This section asks one question. What biaxial strain in the (001) plane gives Ga2In4As3P3 (Cm) a strain normal to the plane of -0.999 %, within 0.200 %? Runs with LDA in VASP settle it. The calculations can be done at -3, -1.5, +1.5 and +3 % only.

First, a run at +3 %. It gives -1.762 %. The value so far is too low. It is known that a crystal that is stretched in a plane usually gets thinner across it. The next run therefore used -1.5 % and gave 1.045 %. A linear estimate from the last two runs points to about +1.8 %. We run the closest setting, +1.5 %, and get -0.935 %. This is close enough to the target of -0.999 %. The search stops here.